Screening of crystals that contain gallium for a target band gap

The search concerns which of 9 crystals that contain gallium has a band gap of 1.187 eV to within 0.070 eV. Candidates are evaluated one by one using HSE03 in VASP. The crystal structures had been relaxed beforehand with PBEsol.

The mean atomic mass of each candidate, known beforehand, is listed below.

| candidate | mean atomic mass (u) |
|---|---|
| Ti2GaTlS6 (Pmm2) | 56.2 |
| Ga2InSb3 (I-4m2) | 103.3 |
| AlGaIn2As4 (Cm) | 78.3 |
| GaAgO2 (P6_3/mmc) | 52.4 |
| Ga4Sb3P (P-4m2) | 84.4 |
| GaIr (CsCl type) | 131.0 |
| GaAlN2 (P4/mmm) | 31.2 |
| GaInN2 (P3m1) | 53.1 |
| ScAlGaN3 (P3m1) | 30.6 |

Candidates are selected on the basis that, for crystals that contain gallium, earlier results mostly link a higher mean atomic mass with a smaller band gap. For GaIr, chosen as the starting candidate, the band gap is found to be 0.000 eV. A lower mean atomic mass is sought next because the value is too low, and Ga4Sb3P, with a mean atomic mass of 84.4 u, gives 0.708 eV. A straight line through the last two results places the target at a mean atomic mass of about 52.9 u. Of the remaining candidates, GaInN2 (53.1 u) lies closest and gives 1.213 eV. This crystal is therefore the one sought, and the search was ended after three runs.